Task: determine the biaxial strain in the (010) plane for which the density of ZnHgS2 (Cm) equals 6.21 g/cm³ to within 0.01 g/cm³, using Stillinger-Weber calculations in LAMMPS 22 Jul 2025. We may carry out runs at -1.5, -0.75, 0, +0.75 and +1.5 % and at no intermediate or additional settings.

We start at 0 % and obtain 6.12 g/cm³. So far the result is too low, and stretching a crystal usually lowers its density. This points to -0.75 %, where we obtain 6.17 g/cm³. A straight line through the two latest results meets the target near -1.35 %, so the next run is at -1.5 %: 6.22 g/cm³. This falls within the tolerance, which ends the search.